At which share of Si replaced by Ge does the lattice parameter a of Si3SnO8 (P2/m) reach 4.470 Å, within 0.010 Å? I answered this with SevenNet-0 calculations in SevenNet 0.13.0. Runs are possible at 0, 33.3, 66.7 and 100 % and at no other settings.

I started at 100 %, which gives 4.560 Å. Since the starting setting was already an extreme one and the result was too high, I could only move in one direction. The next run, with 66.7 %, gives 4.476 Å. That is within the tolerance, so the search ends here.